Target: a band gap of 2.521 eV for ZrHf2Si3N8 (P1), within 0.010 eV. The setting varied is biaxial strain in the (010) plane, and each run is carried out with optB88-vdW in SIESTA. These calculations start from structures that had already been relaxed with PBEsol. Calculations can be carried out only at -2, -1, 0, +1 and +2 %, so any answer is restricted to these settings.

A first calculation at 0 % returns 2.659 eV. The value is above the target. With only one point, the direction is not yet known, so the next run is at -1 %, giving 2.696 eV. The last step went the wrong way, so the next run is at +1 %, on the other side. It gives 2.612 eV. The last two runs, joined by a straight line, point to about +3.2 %. Running at the nearest available setting, +2 %, gives 2.521 eV. This lies within the tolerance, so the search ends.